I look among 9 films that contain tellurium for one with a density of states near the Fermi level of 0.738 states/eV per atom, to within 0.010 states/eV per atom. Each candidate is calculated in turn with r2SCAN in VASP.

Earlier calculations give the following mean nearest-neighbour distance for the candidates:

```
candidate,crystal structure,film,mean nearest-neighbour distance (Å)
PdTe(10-10),NiAs type,10.8 Å,2.76
Ta4InTe4Se4(001),F-43m,16.5 Å,2.61
WSnTe4(110),Imma,8.4 Å,2.70
ZnCuTe2(11-20),P3m1,6.2 Å,2.53
GaInTe2(11-20),R-3m,8.5 Å,2.80
ReTe2(001),Pa-3,13.1 Å,2.64
Al2GaInTe3Se(010),Immm,8.8 Å,2.84
In2TeSe(11-20),R-3m,6.4 Å,2.90
Ti5Te2Se3(11-20),–,"8 Å, Te at the surface",2.53
```

I go by a trend from earlier results for films that contain tellurium: the ones with a larger mean nearest-neighbour distance mostly have a lower density of states near the Fermi level.

For In2TeSe(11-20), the first candidate, the density of states near the Fermi level is 0.388 states/eV per atom. Below target, so I go to Ta4InTe4Se4(001), with a smaller mean nearest-neighbour distance of 2.61 Å, and get 0.415 states/eV per atom. Too low. I switch to a smaller mean nearest-neighbour distance, choosing ZnCuTe2(11-20) at 2.53 Å: 0.738 states/eV per atom. This is the crystal sought. Search finished after three runs.